Finding the biaxial strain in the (0001) plane that gives ZnCdSeS (P3m1) a chosen minimum direct gap

Using revTPSS in VASP, we look for the biaxial strain in the (0001) plane that gives ZnCdSeS (P3m1) a minimum direct gap of 0.906 eV, within 0.006 eV. All crystal structures were first relaxed with a different method, namely LDA, and then used in these calculations. Calculations are available only at the following settings: -2.25, -1.5, -0.75 and 0 %.

We begin at 0 % and obtain 0.939 eV.
The first run used a setting at one end of the available range, and its value came out too high. Only the settings on one side of it therefore remain, and the next is -1.5 %, which gives 0.864 eV.
A straight line through the last two points meets the target at about -0.66 %. The nearest available setting, -0.75 %, yields 0.905 eV.
With this result inside the tolerance, the search is complete. It took three runs.